Among 10 crystals that contain cadmium, one with an effective electron mass of 0.19 mₑ, within 0.01 mₑ, is to be found. Candidates are calculated one by one with PBE+D3 in GPAW. The crystal structures used here had been relaxed beforehand with r2SCAN.

For each candidate, the band gap is available from earlier calculations, as listed here.

```
candidate     structure  band gap (eV)
CaMg2CdSe4           Cm          1.911
ZnCd3TeSe2S          Cm          0.595
Cd4TeSe2S         P-42m          0.500
ZnCd5S6              Cm          1.196
Cd5HgS6              Cm          0.802
Zn2CdHgS4          P3m1          0.711
Cd5PbS6              Cm          1.094
Zn3CdTeSe2S          Cm          0.856
Zn2Cd2TeSe2S         P2          0.634
MgCd5S6              Cm          1.417
```

Among crystals that contain cadmium, a larger band gap mostly goes with a larger effective electron mass, according to earlier results. This helps us choose the next candidate.

Starting with Cd5HgS6, we find an effective electron mass of 0.10 mₑ.

Too low. We therefore choose MgCd5S6, whose band gap is larger (1.417 eV), and find 0.15 mₑ.

A straight line through the last two results puts the target at a band gap of about 1.909 eV. Of the remaining crystals, CaMg2CdSe4 comes nearest (1.911 eV), and it gives 0.19 mₑ.

Since this crystal meets the target, the search is finished after three runs.